### NiSi (Pnma): pressure required for a given lattice parameter b

We look for the pressure at which NiSi (Pnma) has a lattice parameter b of 3.3384 Å, within 0.0004 Å. The runs use PBEsol in SIESTA. Admissible settings: 0, 2.5, 5 and 10 GPa. No intermediate values can be computed.

The first run, at 0 GPa, gives 3.3469 Å. The value so far is too high. Since pressure usually shortens the lattice parameters, the next run uses 2.5 GPa. It gives 3.3452 Å. Fitting a straight line to the last two runs gives roughly 12.5 GPa. The closest setting is 10 GPa, where the value is 3.3381 Å. The deviation from the target 3.3384 Å is within the tolerance. The search ends here.